Finding a wanted band gap within crystals that contain cadmium

The target was a band gap of 2.5 eV, within 0.1 eV, among 8 crystals that contain cadmium. Calculations used LDA in Quantum ESPRESSO 7.5, one candidate at a time.

The candidates and their known mean atomic masses are listed below.

| candidate | structure | mean atomic mass (u) |
|---|---|---|
| GaInCd3SnO8 | Cm | 54.9 |
| Cd5SeS4 | I4/mmm | 76.9 |
| CdSe | rock salt | 95.7 |
| CdCO3 | R-3c | 34.5 |
| BaCd3F8 | Pm-3m | 52.2 |
| CdCoF4 | P4/mmm | 41.2 |
| BeCdNCl | P3m1 | 42.7 |
| CdHgSeS | P3m1 | 106.0 |

Earlier data on crystals that contain cadmium linked a higher mean atomic mass with a smaller band gap in most cases. This relation, limited to crystals that contain cadmium, directed the search.

First, CdCO3 was calculated. Its band gap came out as 3.0 eV. The result lay above the target. The next candidate, BeCdNCl, had a higher mean atomic mass (42.7 u) and gave 0.5 eV. A straight line through the last two results put the target at a mean atomic mass of about 36.1 u. Of the remaining candidates, CdCoF4 came nearest (41.2 u) and gave 0.7 eV. After three runs, no crystal was found. The results and the search rule placed the mean atomic mass of the wanted crystal between 34.5 u and 41.2 u, and none of the remaining candidates lay in that interval. The nearest value came from CdCO3, with 3.0 eV.